The aim was to find the strain along [001] under uniaxial stress at which VNiCu (Imm2) has a density of 8.482 g/cm³, to within 0.010 g/cm³, using PBEsol calculations in VASP. Calculations are available only at -3, -1.5, 0, +1.5 and +3 %, so the answer is limited to these settings.

At 0 %, the starting point, the result is 8.429 g/cm³. The value so far is too low, and since stretching a crystal usually lowers its density, the next run moved to −1.5 %, which gave 8.487 g/cm³. That is close enough to the target, 8.482 g/cm³, and the search stops here after two runs.